Search over biaxial strain in the (001) plane for the target mean nearest-neighbour distance of Ge2SiN4 (P2_1/m)

Runs with LDA in VASP determine at which biaxial strain in the (001) plane the mean nearest-neighbour distance of Ge2SiN4 (P2_1/m) equals 1.7735 Å, within 0.0008 Å. The search is limited to the settings 0, +1, +2 and +3 %.

The search begins at 0 %, with a result of 1.7680 Å. The current result is too low, and stretching a crystal usually moves its atoms apart. The next run therefore uses +1 % and yields 1.7741 Å. The result matches the target of 1.7735 Å within the tolerance, and the search stops after two runs.